Defect formation energy across oxygen interstitials: finding a match to the target

Here 13 oxygen interstitials are screened for a defect formation energy of −5.4 eV, with a tolerance of 0.3 eV, by calculating one candidate after the other with PBE in VASP. The table below lists the maximum shift of a host atom for each candidate, taken from earlier calculations.

| candidate | crystal structure | defect | max. shift of a host atom (Å) |
|---|---|---|---|
| Nb3W2C2N3 | P3m1 | O interstitial, cell of 41 atoms | 0.692 |
| ZrTaC2 | P4/mmm | O interstitial, −1.6% biaxial strain in the (001) plane, cell of 33 atoms | 0.356 |
| TiRuO4 | P-42_1m | O interstitial, cell of 25 atoms | 0.496 |
| MgCdSn2O6 | R3 | O interstitial, cell of 41 atoms | 0.784 |
| Ga4AsP3 | P-43m | O interstitial, cell of 33 atoms | 0.488 |
| GaAlP2 | R3m | O interstitial, cell of 29 atoms | 0.447 |
| Mg4SiGeO8 | P3m1 | O interstitial, cell of 29 atoms | 0.871 |
| SiC | P6_3mc | O interstitial, −0.75% biaxial strain in the (0001) plane, cell of 33 atoms | 0.470 |
| Hf2S | P6_3/mmc | O interstitial, cell of 25 atoms | 0.079 |
| MgZnO2 | R3m | O interstitial, cell of 29 atoms | 0.739 |
| YAl2GaN4 | P3m1 | O interstitial, cell of 33 atoms | 0.465 |
| Zr3O | P6_322 | O interstitial, cell of 25 atoms | 0.027 |
| ZrO2 | rutile | O interstitial, cell of 25 atoms | 0.586 |

The choice of candidates is guided by earlier results for oxygen interstitials, in which a larger maximum shift of a host atom has mostly gone together with a higher defect formation energy.

Starting with the O interstitial in MgCdSn2O6, the calculation gives 1.8 eV. The result is too high, so a crystal whose maximum shift of a host atom is smaller comes next. That is the O interstitial in ZrTaC2 (0.356 Å), which gives 1.9 eV. This is a step away from the target for the O interstitial in ZrTaC2, which the rule of thumb did not predict, so the maximum shift of a host atom is not the whole story. The search continues with the remaining candidates. As the result lies above the target, the search continues with the O interstitial in Zr3O, where the maximum shift of a host atom is smaller at 0.027 Å, and obtains −5.3 eV. That matches the target of −5.4 eV, and the search ends after three runs.